### Finding the shear strain ε_xy at which Mo (bcc) reaches a target energy above the undeformed crystal

Which shear strain ε_xy gives Mo (bcc) an energy above the undeformed crystal of 8.4 meV/atom, to within 0.4 meV/atom? This is determined by calculations with LDA in the unnamed code. No settings other than +0.29, +0.57, +0.86, +1.14, +1.43, +1.71 and +2 % can be run.

A first calculation at +1.43 % yields 4.2 meV/atom. Value too low. The correction follows from the fact that the energy rises as the crystal is deformed further, so +1.71 % is run next and gives 6.0 meV/atom. The change was in the right direction but too small. A run further on, at +2 %, yields 8.2 meV/atom. That meets the target of 8.4 meV/atom. Search complete.